**Adjusting biaxial strain in the (100) plane to reach a chosen mean nearest-neighbour distance in CoNiSiGe (Pmc2_1)**

Goal for CoNiSiGe (Pmc2_1): find the biaxial strain in the (100) plane that gives a mean nearest-neighbour distance of 2.3135 Å, to within 0.0006 Å. Runs are done in SIESTA at the PBE level. Calculations are limited to -2.25, -1.5, -0.75 and 0 %.

Beginning with -2.25 %, the value comes out at 2.3072 Å. So far the value is too low. Known from physics: stretching a crystal usually moves its atoms apart. Next run uses -1.5 % and gives 2.3096 Å. Drawing a straight line through the two latest results points to roughly -0.28 %. At 0 %, the nearest setting, the value is 2.3154 Å. The last two runs, joined by a straight line, put the target near -0.49 %. Next is -0.75 %, the nearest available, with 2.3125 Å. Search ends without a match. -0.75 % and 0 % are adjacent settings, and 2.3135 Å falls between their results. Neither is within the tolerance. The nearer one is -0.75 %, with 2.3125 Å. Linear interpolation puts the target at about -0.49 %.